Search over thickness of a film with (11-20) faces for a prescribed minimum direct gap of MgZnSe2 (R3m)

The aim here is to find the thickness of a film with (11-20) faces for which MgZnSe2 (R3m) has a minimum direct gap of 2.086 eV, to within 0.009 eV. Calculations were carried out with VASP 6.6.1 at the PBEsol+D3(BJ) level. Prior to these calculations, the geometries were optimised with PBEsol. Runs are available at 6.1, 8.2, 10.2 and 12.2 Å and at no other settings.

We began at 8.2 Å, which yields 2.263 eV.
As the result lies above the target and one point alone does not show which way to proceed, we tried 6.1 Å next, obtaining 2.269 eV.
The previous step increased the deviation from the target. The next setting, 12.2 Å, lies on the opposite side and gives 2.080 eV.
With the target of 2.086 eV now matched within the tolerance, the search ends after three runs.